This part of the work searches over biaxial strain in its plane for Bi3SbTe3S3 (single layer) until its film height matches 6.93 Å to within 0.02 Å, using MACE-MPA-0 calculations in MACE 0.3.16. Runs are only possible at -2, -1, 0, +1 and +2 %.

Starting from -1 %, we get 7.22 Å. Too high so far. To see which way the value moves, we ran a second point at 0 % and got 7.12 Å.

The linear estimate from the two most recent runs is about +1.9 %, so we went to the nearest available setting, +2 %. That gives 6.93 Å. We are now within the tolerance of the target, so no further runs are needed. In total the search took three runs.